The question here is which of 11 crystals that contain iron has a maximum instantaneous d-shell moment of 1.70 μB, within 0.07 μB. The maximum instantaneous d-shell moment is calculated one candidate at a time with PBEsol+DMFT in w2dynamics. The crystal structures used here had been relaxed beforehand with PBEsol. DMFT describes the paramagnet at 600 K. For each candidate, the maximum lasting d-shell moment is already known from previous calculations. The values are:

| candidate | structure | max. lasting moment of a d shell (μB) |
|---|---|---|
| MnFe3 | P4/mmm | 1.79 |
| Fe2Sb2O7 | C2/m | 3.86 |
| Fe2Se2S | C2 | 0.35 |
| ZnFeCo2 | Heusler | 2.44 |
| MnFe3Co2 | P-3m1 | 2.02 |
| FeGePb | Ima2 | 1.36 |
| FeNi | P4/mmm | 2.08 |
| CsFeSb | P4/nmm | 1.65 |
| FeO | I4/mmm | 3.84 |
| Ba2FePbO6 | Fm-3m | 3.49 |
| FeNiSb | P-62m | 1.77 |

Earlier results for crystals that contain iron show that those with a larger maximum lasting d-shell moment mostly have a larger maximum instantaneous d-shell moment. This guides the choice of the next candidate. For CsFeSb, the first crystal calculated, the result is 2.29 μB. This is too high, so a crystal with a smaller maximum lasting d-shell moment is next: Fe2Se2S, whose maximum lasting d-shell moment is 0.35 μB. It gives 1.68 μB. This crystal therefore meets the requirement, which completes the search.